## Screening crystals of space group I-4 that contain sulfur for a target band gap

Among 10 crystals of space group I-4 that contain sulfur, one with a band gap of 3.9 eV ± 0.1 eV is sought. Each candidate is calculated in turn, using LAK in VASP. Structures: relaxed with PBEsol prior to these calculations.

Known mean atomic mass for all candidates:

| candidate | mean atomic mass (u) |
|---|---|
| In2CdS4 | 67.18 |
| Al2CdS4 | 42.09 |
| Ga2CdS4 | 54.30 |
| MgZnGaCuS4 | 43.90 |
| In2HgS4 | 79.78 |
| GaInHgS4 | 73.34 |
| MgAg2SiS4 | 49.55 |
| Ga2HgS4 | 66.90 |
| Li2GePbS4 | 52.74 |
| AlGaCdS4 | 48.19 |

The choice relies on earlier results for crystals of space group I-4 that contain sulfur: where the mean atomic mass is higher, the band gap is mostly smaller. First candidate: MgAg2SiS4. Its band gap is 2.7 eV. That is too low. Next comes a crystal with a lower mean atomic mass: Al2CdS4, at 42.09 u. It gives 3.9 eV. This crystal satisfies the search for 3.9 eV. Total: two runs.